For CdSe (wurtzite), the share of Cd replaced by Zn is varied until the mean nearest-neighbour distance reaches 2.488 Å within 0.006 Å. All runs use Stillinger-Weber in LAMMPS. The workflow accepts 0, 25, 50, 75 and 100 % as settings and no others.

Starting at 100 %, the run returns 2.454 Å. Only settings on one side of the first run remain, since that run sat at the end of the range and fell below the target. Running 50 % gives 2.500 Å.

The results at 50 % and 100 % lie on either side of the target. A run at 75 %, in between, gives 2.471 Å. Between 50 % and 75 % the result passes the target of 2.488 Å, but both values stay outside the tolerance and no further setting is available. The best result is 2.500 Å, at 50 %. A straight line through the two results reaches the target at about 60 %.

Each run mentioned so far is listed below, ordered by the time it was made.

```
share replaced (%)  mean nearest-neighbour distance (Å)
100                                               2.454
50                                                2.500
75                                                2.471
```